A target density among crystals of three elements

To find a density of 3.25 g/cm³ within 0.30 g/cm³ among 11 crystals of three elements, the candidates are calculated one by one with SevenNet-l3i5 in SevenNet. Each candidate's mean atomic mass is known in advance and appears in the following table.

| candidate | structure | mean atomic mass (u) |
|---|---|---|
| AgInTe2 | P-4m2 | 119.47 |
| AgSnF6 | P-1 | 42.57 |
| Na2LiS3 | Amm2 | 24.85 |
| Al2PN | R3m | 24.74 |
| SrCuP | P6_3/mmc | 60.71 |
| NiPdGe2 | Pmc2_1 | 77.59 |
| Sc2AlP3 | P-6m2 | 34.97 |
| Ga6FeMo | C2/m | 71.27 |
| TaVO5 | C2/m | 44.56 |
| MgAu4Ge | P-6m2 | 147.47 |
| TiSiO4 | P2 | 23.32 |

Among crystals of three elements, a higher mean atomic mass mostly goes with a higher density, according to earlier results. The search makes use of this.

First, Al2PN is calculated, giving a density of 2.78 g/cm³. Too low a value calls for a higher mean atomic mass, so Sc2AlP3 (34.97 u) follows. It gives 3.20 g/cm³. With this result the search for a crystal matching 3.25 g/cm³ is complete.